Goal: a minimum optical phonon frequency of 32.04 cm⁻¹ (within 0.70 cm⁻¹) for AlGaSbAs (R3m), reached by changing the pressure. Calculations were done with PBE in CP2K. Only the settings 0, 1, 2 and 3 GPa were available for the runs.

We started at 0 GPa, which gave 40.86 cm⁻¹. After the first run at the end of the range gave too high a value, the only settings left were on one side of it. We ran 2 GPa next. The result was 31.71 cm⁻¹.

This was close enough to 32.04 cm⁻¹, which ended the search after two runs. Interpolated between the runs, exactly 32.04 cm⁻¹ would be reached at about 1.93 GPa.